**Finding a crystal with a given formation energy among crystals of three elements**

Among 8 crystals of three elements, we look for a formation energy of −1.323 eV/atom with a tolerance of 0.040 eV/atom. The formation energy of each candidate is calculated with MACE-MPA-0 in MACE, one at a time. From earlier calculations, the mean nearest-neighbour distance of every candidate is already known:

```
candidate	structure	mean nearest-neighbour distance (Å)
HfCrN2	P4/mmm	2.1603
AlBiO3	Imma	2.0392
InAgO2	R3m	2.2041
MgTiPd2	P4/mmm	2.7409
TaW5N6	C2/m	2.1759
In2AuSb	F-43m	3.1955
AlAgS2	I-42d	2.3554
Ga2Cd3Pt3	Pmm2	2.6187
```

Among crystals of three elements, a larger mean nearest-neighbour distance mostly goes with a higher formation energy, as earlier results show. We use this to choose among the candidates.

First, AlBiO3 is calculated. The result is a formation energy of −2.207 eV/atom. The value is short of the target, so a crystal with a larger mean nearest-neighbour distance comes next. For Ga2Cd3Pt3, with 2.6187 Å, the result is −0.257 eV/atom. Linear estimate from the last two results: mean nearest-neighbour distance about 2.3019 Å. The nearest remaining candidate, AlAgS2 at 2.3554 Å, gives −0.770 eV/atom. From the last two results, a straight line points to a mean nearest-neighbour distance near 2.0716 Å. HfCrN2 is nearest among those left, with 2.1603 Å, and gives −1.097 eV/atom. No crystal was found. To see why the search stops, compare two facts. First, the results so far and the search rule require a mean nearest-neighbour distance between 2.0392 Å and 2.1603 Å. Second, none of the candidates not yet tried lies in that range. The result nearest to the range was −1.097 eV/atom, for HfCrN2.